Goal of this workflow: among 13 crystals that contain cobalt, find one whose density of states near the Fermi level is within 0.03 states/eV per atom of 0.48 states/eV per atom. The candidates are calculated one at a time in FLEUR at the PBEsol level. We started from structures that had been relaxed with LDA.

The table below lists the mean atomic mass of each candidate, which is already known.

| candidate | structure | mean atomic mass (u) |
|---|---|---|
| TiNbCo6 | P4/mmm | 62 |
| MnGa2Co | Heusler | 63 |
| FeCoIrSi | F-43m | 84 |
| Al2CoNi | P4/mmm | 43 |
| Co2B | I4/mcm | 43 |
| TiTaCo6 | P4/mmm | 73 |
| CoNi2Cu | Cmmm | 60 |
| TaNbCo6 | P4/mmm | 78 |
| CoNiC2 | P4/mmm | 35 |
| Co2NiSi6 | P-3m1 | 38 |
| FeCoRuSi | F-43m | 61 |
| VCoS4 | Cmmm | 40 |
| VCoO4 | Cmmm | 29 |

The search draws on a trend seen in earlier results for crystals that contain cobalt: a higher mean atomic mass mostly comes with a higher density of states near the Fermi level.

Our first calculation is for MnGa2Co, with a result of 1.53 states/eV per atom. The result is above the target. Next is CoNiC2, whose mean atomic mass is lower at 35 u, and it comes out at 0.69 states/eV per atom. Above target. Going to a lower mean atomic mass, we calculate VCoO4 (29 u) and get 0.48 states/eV per atom. Since the value is within the tolerance, this is the crystal the search was meant to find.